The task is to find, among 13 crystals that contain yttrium, one whose band gap equals 2.797 eV to within 0.100 eV. Candidates are calculated one after another with PBEsol, using Quantum ESPRESSO 7.5.

Each candidate's formation energy is known from earlier work of this kind and is shown in the following table.

| candidate | structure | formation energy (eV/atom) |
|---|---|---|
| Y2MoGeS8 | I-4m2 | -1.030 |
| YSc2Al2N5 | R-3m | -1.628 |
| YSc2AlN4 | Fmmm | -1.676 |
| Y2S3 | P-3m1 | -2.059 |
| YNi2Si2 | I4/mmm | -0.914 |
| YAl8Ru4 | I4/mmm | -0.538 |
| LaYBr3Cl3 | P-6 | -2.278 |
| YInPd2 | Heusler | -0.839 |
| Y2AlIn3N6 | Cm | -0.686 |
| RbY2AgF8 | P2_1/m | -3.357 |
| YAl2InN4 | I-4 | -1.084 |
| Y2ScAlN4 | Cmmm | -1.558 |
| Y4GaSb | R-3m | -0.504 |

Among crystals that contain yttrium, previous calculations indicate that a higher formation energy usually goes with a smaller band gap. This trend informs which candidate to examine next. For YInPd2, the first crystal examined, the result is 0.000 eV. Too low, then. Moving to a lower formation energy leads to RbY2AgF8 (-3.357 eV/atom), for which the calculation returns 2.753 eV. This crystal is therefore the one sought, and the search ends here.